For NbCrN (P4/nmm), the volume per atom depends on the biaxial strain in the (001) plane. Using r2SCAN in the unnamed plane-wave code, we search for the biaxial strain in the (001) plane that gives 10.948 Å³, within 0.010 Å³. Consider only -1.5, -1, -0.5 and 0 %, since runs at any other setting are not possible here.

The run at 0 % returns 11.101 Å³. With the value too high, the next setting is chosen on the side indicated by the fact that stretching a crystal usually gives it more volume. This is -0.5 %, and the result is 11.023 Å³. A straight line through the last two runs reaches the target at about -0.98 %. The nearest available setting is -1 %, which gives 10.944 Å³. The tolerance is satisfied, and the search is complete.

The complete sequence of runs is summarized below.

\begin{tabular}{lr}
\hline
strain (\%) & volume per atom (Å³) \\
\hline
0 & 11.101 \\
-0.5 & 11.023 \\
-1 & 10.944 \\
\hline
\end{tabular}